The strain along [001] under uniaxial stress at which the uniaxial stress of CdTe (zinc blende) attains -0.618 GPa, to within 0.070 GPa, is to be determined. For this purpose, calculations are carried out with r2SCAN using VASP 6.6.1. The settings open to calculation are restricted to -3, -1.5, +1.5 and +3 %.

A value of 0.374 GPa results from the first run, at +1.5 %. The value obtained so far is too high. Since more stretching needs more tensile stress, the next run is made at -3 %, which gives -0.652 GPa. With this result the target of -0.618 GPa is reached within the tolerance, and the search is ended. The setting at which exactly -0.618 GPa would be reached is estimated by interpolation between the runs as about -2.85 %.